Our goal is a minimum direct gap of 4.787 eV for ZnCdMo2O8 (P2), within 0.004 eV, and the setting we can change is the biaxial strain in the (100) plane. We find it by running PBE0@PBE calculations in GPAW. These calculations did not relax the structures themselves. The structures had already been relaxed with PBEsol. It helps to know from the start that runs are possible only at -0.8, 0, +0.8 and +1.6 % and at no setting in between.

We begin at +1.6 %. This first run gives 4.705 eV. With 0 %, the next run gives 4.760 eV. We chose this setting because the first run, made at one end of the range, gave a value that was too low, which leaves only the settings on one side.

The last two runs define a straight line, and that line reaches the target near -0.79 %. The closest setting on offer is -0.8 %. It gives 4.786 eV. That result lies within the tolerance, and we can stop here. The search took three runs.